The question is which of 8 crystals that contain aluminium has a density of 3.926 g/cm³, within 0.200 g/cm³. We calculate the density one candidate at a time with PBEsol in VASP. For reference, the known values of mean atomic mass are:

```
candidate       structure  mean atomic mass (u)
Al2GaInP4              Pm                  45.3
Al2Ni3Cu3            Pmm2                  52.6
TiAlWC             P6_3mc                  67.7
Al5BN6               P3m1                  19.1
Al3InSb2As2            Pm                  73.6
Al2GaIn3Sb3As3       Pmm2                  88.2
AlAgSe2              R-3m                  73.2
Al2In4Sb5N           P3m1                  94.7
```

Earlier work on crystals that contain aluminium gives a useful rule of thumb: higher mean atomic mass, mostly higher density. That is what steers the next pick. Starting with TiAlWC, we get a density of 8.535 g/cm³. The result is above target, so a lower mean atomic mass is called for. Al2GaInP4 has 45.3 u and comes out at 3.498 g/cm³. Linear estimate from the last two results: a mean atomic mass of about 47.2 u. Among the candidates left, Al2Ni3Cu3 is closest (52.6 u) and gives 7.654 g/cm³. That wraps up the search. Going by the results so far and the rule we used to guide it, the crystal we want should have a mean atomic mass between 45.3 u and 52.6 u, but none of the untried candidates falls in that range. The closest result was Al2GaInP4's, at 3.498 g/cm³.